Search among crystals of two elements for a target volume per atom

Which of 15 crystals of two elements has a volume per atom of 17.1 Å³, within 0.8 Å³? Candidates are run in turn with PBE+TS in VASP 6.6.1. For guidance, the mean atomic mass of each candidate is known and tabulated here.

```
candidate            mean atomic mass (u)
TiC (WC type)                          30
AlCl (rock salt)                       31
GaAs (wurtzite)                        72
HfC (rock salt)                        95
InTe (rock salt)                      121
HfS2 (CdI2 type)                       81
HgSe (zinc blende)                    140
CoO (WC type)                          37
TaS2 (CdI2 type)                       82
CaNi2 (cubic Laves)                    52
GaAs (Amm2)                            72
BN (zinc blende)                       12
PtS2 (CdI2 type)                       86
ScF3 (ReO3 type)                       25
BeTe (zinc blende)                     68
```

Among crystals of two elements, a higher mean atomic mass has mostly gone with a larger volume per atom in earlier results, and the search uses this to choose the next candidate.

Starting with InTe, the calculated volume per atom is 30.0 Å³. Too high. Moving to a lower mean atomic mass, BeTe (68 u) is calculated and yields 22.4 Å³. Linear estimate from the last two points: mean atomic mass about 31 u. The closest remaining candidate is AlCl, at 31 u, which yields 27.4 Å³. AlCl deviates from the expected trend: its value moved away from the target. Mean atomic mass alone does not determine the outcome. Continuing. Since the result is above target, BN is chosen for its lower mean atomic mass of 12 u. It gives 5.8 Å³. The last two results, joined by a straight line, point to a mean atomic mass of roughly 22 u. Next: ScF3 (25 u), result 16.7 Å³. The search ends here with this crystal. Total: five runs.